RbYS2 (R-3m) and pressure: a step-by-step search for a wanted minimum optical phonon frequency

The task is to find the pressure at which RbYS2 (R-3m) has a minimum optical phonon frequency of 82.5 cm⁻¹, give or take 0.4 cm⁻¹. We use PBEsol in VASP and try one setting after another. Only 0, 0.5, 1 and 2 GPa are available as settings for the runs, and any answer must be chosen from among them.

To get started, we calculate at 0 GPa and obtain 78.1 cm⁻¹. Since the first run sat at the edge of the available settings and its value was too low, all remaining candidates lie on one side. Of these, 0.5 GPa comes next, and it gives 80.2 cm⁻¹. If we draw a straight line through the two most recent results, it meets the target near 1.05 GPa. We therefore run at 1 GPa, the closest available setting, and get 82.3 cm⁻¹. The result lies within the tolerance, which means the search is finished. Reaching 82.5 cm⁻¹ took three runs.